At what strain along [100] under uniaxial stress does the density of MoAsP (Cm) reach 7.06 g/cm³, within 0.01 g/cm³? Calculations with r2SCAN in VASP were used to find out. Bear in mind that we can only look at 0, +0.8, +1.6 and +2.4 %, since those are the settings for which runs can be done here.

A first calculation at +0.8 % yields 7.03 g/cm³. The value so far is too low. Since stretching a crystal usually lowers its density, the next setting to try is 0 %, which gives 7.06 g/cm³. This is within the tolerance of the target, so the search stops here after two runs.